For ReB2 (P6_3/mmc), the strain along [1-100] under uniaxial stress giving a maximum zone-centre phonon frequency without LO shift of 796.4 cm⁻¹ within 0.7 cm⁻¹ is sought through r2SCAN calculations in VASP. The accessible settings are limited to -2, -1, 0, +1 and +2 %.

The first run, at −1 %, gives 803.3 cm⁻¹.

This is too high, and one run does not indicate the direction, so a second run at +1 % follows. It gives 796.3 cm⁻¹.

With 796.3 cm⁻¹ at +1 %, the target of 796.4 cm⁻¹ is reached in two runs.

The interpolated setting for exactly 796.4 cm⁻¹ is about +0.97 %.